Screening of boron-doped crystals for a wanted maximum gap near the Fermi level

To identify which of 15 boron-doped crystals reaches a maximum gap near the Fermi level of 0.452 eV, within 0.100 eV, the candidates are calculated in turn with PBE in VASP. Earlier calculations give the following values of the distance to the site's neighbours for the candidates.

```
candidate,crystal structure,defect,mean distance to neighbours (Å)
HfSiO4,F-43m,"B-doped, cell of 24 atoms",1.469
Si,diamond,"B-doped, cell of 32 atoms",2.073
BeBr2,P3_121,"B-doped, cell of 27 atoms",2.308
ZnCdTe2,R3m,"B-doped, cell of 28 atoms",2.391
SiGe,zinc blende,"B-doped, cell of 32 atoms",2.143
ZrHfSi2O8,I-4,"B-doped, cell of 24 atoms",1.524
LiC,Immm,"B-doped, −1.5% biaxial strain in the (100) plane, cell of 32 atoms",1.370
Si3SnC4,P-43m,"B-doped, cell of 32 atoms",2.040
GeC7,P-43m,"B-doped, cell of 64 atoms",1.613
Si3Sn2C5,P3m1,"B-doped, cell of 30 atoms",2.019
Cr2SiO4,Fddd,"B-doped, cell of 28 atoms",1.511
SiC4,R3m,"B-doped, cell of 40 atoms",1.845
ZnSiN2,Pna2_1,"B-doped, cell of 32 atoms",1.612
Si6GeC5,P31m,"B-doped, cell of 36 atoms",1.961
Si5SnC6,Cm,"B-doped, cell of 24 atoms",2.000
```

It is known from earlier results for boron-doped crystals that the maximum gap near the Fermi level is mostly smaller when the distance to the site's neighbours is larger. The search is directed accordingly. B-doped SiGe is calculated first and yields 0.554 eV. This is too high, so a crystal with a larger distance to the site's neighbours is taken next: B-doped BeBr2, with 2.308 Å. It gives 1.839 eV. Against the rule of thumb, the result for B-doped BeBr2 lies further from the target, so other factors besides the distance to the site's neighbours must play a role. The search continues. As the value is too high, B-doped ZnCdTe2 is calculated next, its distance to the site's neighbours being larger at 2.391 Å. The result is 0.399 eV. This crystal is therefore the one sought, and the search is ended.